I want the share of Ga replaced by Si at which CaGa4 (C2/m) has a formation energy of -0.060 eV/atom, to within 0.020 eV/atom. The runs are PBE calculations in VASP. Runs are possible at 0, 25, 50, 75 and 100 % only, so I have to work with those points.

I start at 75 %, which gives -0.124 eV/atom. Too low. With a single run I cannot tell the direction, so I make a second run at 100 %, which gives -0.063 eV/atom. The result matches the target of -0.060 eV/atom closely enough, so I end the search.